# Search among crystals of space group Cm that contain nitrogen for a target mean nearest-neighbour distance

The aim is to find, among 13 crystals of space group Cm that contain nitrogen, one with a mean nearest-neighbour distance of 2.001 Å, within 0.020 Å. Candidates are calculated one after the other with r2SCAN in GPAW 26.7.0. Candidates, with their mean atomic mass as already known:

<table>
<tr><th>candidate</th><th>mean atomic mass (u)</th></tr>
<tr><td>ZrHfCN</td><td>73.93</td></tr>
<tr><td>Ta3NbCN3</td><td>86.22</td></tr>
<tr><td>GaAlN2</td><td>31.18</td></tr>
<tr><td>TaNb2N3</td><td>68.13</td></tr>
<tr><td>Ta5NbN6</td><td>90.14</td></tr>
<tr><td>B4PN3</td><td>14.53</td></tr>
<tr><td>TiWN</td><td>81.90</td></tr>
<tr><td>Hf2Ti2CN3</td><td>63.34</td></tr>
<tr><td>TaNb4VC2N4</td><td>56.96</td></tr>
<tr><td>ScAl2B5N8</td><td>16.56</td></tr>
<tr><td>ScAlIn2N4</td><td>44.70</td></tr>
<tr><td>MgGe2SnN4</td><td>43.04</td></tr>
<tr><td>Al4In2P5N</td><td>42.20</td></tr>
</table>

For crystals of space group Cm that contain nitrogen, earlier results link a higher mean atomic mass to a larger mean nearest-neighbour distance in most cases. Candidates are chosen with this in mind. The first candidate is TaNb2N3. Its mean nearest-neighbour distance comes out as 2.220 Å. Too high. A crystal with a lower mean atomic mass is chosen, MgGe2SnN4 (43.04 u), and gives 1.911 Å. A straight line through the two latest results gives a mean atomic mass of about 50.35 u. ScAlIn2N4 comes nearest with 44.70 u, and its result is 2.010 Å. The search ends with this crystal.